## Reaching a chosen Fermi velocity in PdTe2 (CdI2 type) by adjusting strain along [11-20] under uniaxial stress

At which strain along [11-20] under uniaxial stress does the Fermi velocity of PdTe2 (CdI2 type) reach 6.71 ×10⁵ m/s, within 0.02 ×10⁵ m/s? To answer this, calculations with r2SCAN in the unnamed plane-wave code are run at several settings. For this question we are restricted to runs at -4.5, -3, -1.5 and 0 %.

The search opens with a run at 0 %, and the result is 6.50 ×10⁵ m/s. The first run already used a setting at one end of the available range, and its value came out too low. Only settings on one side of it are therefore left to try, so the search moves on to -1.5 %, which gives 6.54 ×10⁵ m/s. The previous step moved toward the target without reaching it. We therefore continue to -3 %, where the result is 6.70 ×10⁵ m/s. This meets the target of 6.71 ×10⁵ m/s within the tolerance, and so the search is finished.